## The density of Sn4Se3S5 (Cm) as a function of strain along [010] under uniaxial stress

For Sn4Se3S5 (Cm), we seek the strain along [010] under uniaxial stress at which the density comes to 4.99 g/cm³ within 0.01 g/cm³, using PBEsol calculations in VASP. Calculations are available only at -3.6, -2.4, -1.2 and 0 %, so the answer must be chosen from these settings.

The search begins at 0 % with a value of 4.95 g/cm³. The value so far is too low. Since stretching a crystal usually lowers its density, the next run uses −2.4 %, which gives 5.02 g/cm³.

From a linear estimate based on the last two runs, the target should lie near −1.4 %. The run at −1.2 %, the nearest available setting, gives 4.99 g/cm³. The target of 4.99 g/cm³ is thereby reached within the tolerance, after three runs in total.